The task is to find the pressure at which PbZrO3 (cubic perovskite) has a density of 8.45 g/cm³. A result within 0.02 g/cm³ counts. We use PBEsol in VASP 6.6.1. Keep in mind that we cannot pick any setting we like. Runs exist for 0, 2, 4, 6 and 8 GPa and nothing else.

Our starting point is 4 GPa. There the value is 8.27 g/cm³. Physics tells us that pressure raises the density. The value is too low, so we step to 6 GPa. The result is 8.36 g/cm³. A linear estimate gives about 8.0 GPa. We pick 8 GPa, the closest available setting. The run gives 8.44 g/cm³. That is within the tolerance, so the search ends.